### Tuning the shortest interatomic distance of WC (P-6m2) by uniaxial strain along z

At which uniaxial strain along z the shortest interatomic distance of WC (P-6m2) reaches 2.236 Å, within 0.002 Å, is determined below by a series of PBE calculations in the unnamed plane-wave code. The available runs are restricted to the settings -3, -2.5, -1.5, -1, -0.5, 0, +1, +2, +2.5 and +3 %.

The first run, at 0 %, gives 2.207 Å. The last value was too low. Because stretching a crystal usually moves its atoms apart, the search continued at +2.5 %, where the value is 2.230 Å. The last two results, joined by a straight line, reach the target at roughly +3.15 %. At +3 %, the nearest available setting, the result is 2.235 Å. The value is within the tolerance of the target, so the search stops here, after three runs in total.